We look for the share of Ga replaced by Al that gives Ga2In2AsP3 (R3m) a mean nearest-neighbour distance of 2.443 Å, to within 0.001 Å, using MACE-MPA-0+D3(BJ) in MACE. We can run the calculations only at 0, 25, 50, 75 and 100 %.

We begin with 50 %, which yields 2.441 Å. The result lies below the target. To find out which way to go, we run at 25 % and get 2.443 Å. That lies close enough to 2.443 Å, and the search ends after two runs.